Finding the pressure that gives FePd (P4/mmm) a target change in volume per atom

I searched for the pressure at which the change in volume per atom of FePd (P4/mmm) comes to −4.738 %, with a tolerance of 0.200 %, running PBE in Quantum ESPRESSO 7.5. My runs are limited to 2.5, 5, 7.5 and 10 GPa, with nothing in between.

At 5 GPa the first calculation gives −2.813 %.

That is too high, and one run doesn't tell me which way to go, so I made a second run at 10 GPa. It gives −5.196 %.

Because 5 GPa and 10 GPa enclose the target, I went to 7.5 GPa, which lies between them. The result is −4.047 %.

The target of −4.738 % lies between the results for 7.5 GPa and 10 GPa, which are neighbouring settings, but neither result is within the tolerance. The closer one is 10 GPa, with −5.196 %. A straight line between the two results reaches the target at about 9.0 GPa.